# A worked example: the in-plane stress of MgZn5O6 (R3) as a function of the biaxial strain in the (0001) plane

In this example, the question is at which biaxial strain in the (0001) plane the in-plane stress of MgZn5O6 (R3) reaches 1.99 GPa, within 0.40 GPa. To answer it, we run calculations with MACE-MPA-0 in MACE 0.3.16. In this tutorial, the only settings we can run are -2, -1, +1 and +2 %.

At −2 %, the first run comes out at −4.48 GPa.

So far the value is too low. Since more stretching needs more tensile stress, the next setting should lie on the side this points to, so we try +1 %. It gives 2.02 GPa.

That is within the tolerance of the target, so the search is finished.

An interpolation between the runs suggests that exactly 1.99 GPa lies at about +0.99 %.